### Finding the biaxial strain in the (001) plane at which AlGa4As5 (I-4) reaches the wanted density

I wanted to find the biaxial strain in the (001) plane at which AlGa4As5 (I-4) has a density of 4.753 g/cm³ (tolerance 0.007 g/cm³), so I ran UPET with PET-OMat-S at several settings. Runs are possible only at -2.4, -1.6, -0.8 and 0 %.

The first calculation was at -0.8 %. It came out at 4.800 g/cm³. The last result was too high, and since stretching a crystal usually lowers its density, 0 % was the sensible next setting. That run gave 4.755 g/cm³. That falls within the tolerance, so I did not need further runs. It took two runs in all.